I want the thickness of a film with (001) faces at which HfO2 (P2_1/c) has a mean nearest-neighbour distance of 1.9927 Å, to within 0.0020 Å. To find it, I run SevenNet-l3i5 calculations in SevenNet. Runs are only possible at 5.3, 7.9, 10.6 and 13.2 Å.

At 10.6 Å I obtain 2.0010 Å.

Since the result is too high and a single run shows no direction, I add a run at 7.9 Å. It yields 1.9939 Å. This satisfies the tolerance, so no further run is needed.